**Finding a target formation energy among crystals of three elements**

Among 12 crystals of three elements, we look for one with a formation energy of -0.36 eV/atom, within 0.06 eV/atom. We calculate candidates one by one with PBE in CP2K.

The table lists the volume per atom of every candidate, taken from earlier calculations.

<table>
<tr><th>candidate</th><th>structure</th><th>volume per atom (Å³)</th></tr>
<tr><td>TiMoN</td><td>C2</td><td>12.22</td></tr>
<tr><td>AlNi2W</td><td>Heusler</td><td>12.89</td></tr>
<tr><td>MnCdO2</td><td>R-3m</td><td>12.44</td></tr>
<tr><td>Al3InO6</td><td>Cm</td><td>11.06</td></tr>
<tr><td>TiNbC2</td><td>P4/mmm</td><td>10.73</td></tr>
<tr><td>Ti4CN3</td><td>Pm-3m</td><td>9.70</td></tr>
<tr><td>TaNb3P4</td><td>Pmm2</td><td>16.06</td></tr>
<tr><td>CdPbTe2</td><td>R-3m</td><td>32.27</td></tr>
<tr><td>Cu3AgPt2</td><td>Pm</td><td>14.39</td></tr>
<tr><td>CaSeO4</td><td>I4_1/a</td><td>13.19</td></tr>
<tr><td>YInN2</td><td>P4/mmm</td><td>14.15</td></tr>
<tr><td>TiPbN2</td><td>R-3m</td><td>13.45</td></tr>
</table>

The choice follows a trend seen in earlier results for crystals of three elements. Those with a larger volume per atom mostly have a higher formation energy.

We start with CaSeO4, whose formation energy comes out at -1.49 eV/atom. We need a higher value, so we choose TaNb3P4, with a larger volume per atom of 16.06 Å³. Its result is -1.04 eV/atom. Since the value lies below the target, we move to a larger volume per atom and take CdPbTe2, at 32.27 Å³. It yields -0.35 eV/atom. This crystal meets the requirement, and we end the search.